Locating a crystal with a given band gap among crystals that contain gallium

Using the unnamed code with PBE, we calculate the band gap of 11 crystals that contain gallium, one at a time, looking for a value of 1.914 eV within 0.100 eV.

The following table gives the known mean atomic mass for each candidate.

```json
[
  {"candidate": "Ga4PN3 (P-43m)", "mean atomic mass (u)": 44.0},
  {"candidate": "ScAl2Ga2InN6 (Cm)", "mean atomic mass (u)": 36.4},
  {"candidate": "CaGa4O7 (C2/c)", "mean atomic mass (u)": 35.9},
  {"candidate": "LuGaO3 (R3c)", "mean atomic mass (u)": 58.5},
  {"candidate": "Ga4SbAsP2 (R3m)", "mean atomic mass (u)": 67.2},
  {"candidate": "GaIn2As3 (Cm)", "mean atomic mass (u)": 87.4},
  {"candidate": "GaIn2As3 (Imm2)", "mean atomic mass (u)": 87.4},
  {"candidate": "AlGa3P4 (P-43m)", "mean atomic mass (u)": 45.0},
  {"candidate": "AlGaSbAs (R3m)", "mean atomic mass (u)": 73.3},
  {"candidate": "GaAs (zinc blende)", "mean atomic mass (u)": 72.3},
  {"candidate": "Al7Ga2InP10 (Pm)", "mean atomic mass (u)": 37.6}
]
```

For crystals that contain gallium, previous calculations suggest that as the mean atomic mass rises, the band gap tends to fall. We choose the next candidate on that basis.

We start with GaAs. Its band gap is calculated to be 0.160 eV.

The value lies below the target, and the next choice is therefore Ga4PN3, with a lower mean atomic mass of 44.0 u. Its result is 0.000 eV.

The rule of thumb fails here: Ga4PN3 lies further from the target than before. The mean atomic mass is not all that counts, and the search continues. To bring the value up, we pick a crystal with a lower mean atomic mass: CaGa4O7, at 35.9 u. This gives 2.535 eV.

A straight line through the last two results puts the target at a mean atomic mass of about 37.9 u. Of the remaining candidates, Al7Ga2InP10 comes nearest (37.6 u), and it gives 1.486 eV.

This is too low, so the next candidate should have a lower mean atomic mass: ScAl2Ga2InN6, with 36.4 u. It gives 1.864 eV.

This is the crystal we were looking for, so the search stops here.